### Which of the crystals that contain aluminium has the wanted effective hole mass

We look among 14 crystals that contain aluminium for one whose effective hole mass is 1.523 mₑ, to within 0.070 mₑ. Each candidate is calculated separately with r2SCAN in VASP 6.6.1.

Here is the band gap of each candidate, known from earlier calculations:

| candidate | structure | band gap (eV) |
|---|---|---|
| Al2SbAs | Pmn2_1 | 1.1 |
| AlCuSeS | Pmm2 | 1.6 |
| Y2Sc2AlN5 | C2/m | 0.7 |
| YAlN2 | P4/nmm | 0.8 |
| AlGaSbAs | I2_12_12_1 | 1.0 |
| ScAl2Ga3N6 | Cm | 3.2 |
| Al3In5N8 | C2/m | 1.7 |
| ZnAlGaSe4 | I-4 | 2.5 |
| BaAl2SnO6 | I-42m | 1.4 |
| KAlF4 | I-4m2 | 7.5 |
| AlAu2BiO4 | P-3m1 | 0.5 |
| Lu3Al4InO12 | R3 | 3.9 |
| Sc3Al3Ga3In2BN12 | P3 | 2.1 |
| Al4GaSb2As3 | I-4m2 | 1.0 |

Among crystals that contain aluminium, a larger band gap has mostly gone with a larger effective hole mass in earlier results, so the search uses that.

The first crystal calculated is KAlF4. Result: 3.576 mₑ.

Too high. So next a crystal with a smaller band gap: ScAl2Ga3N6, whose band gap is 3.2 eV. It gives 1.520 mₑ.

So this is the crystal we were looking for.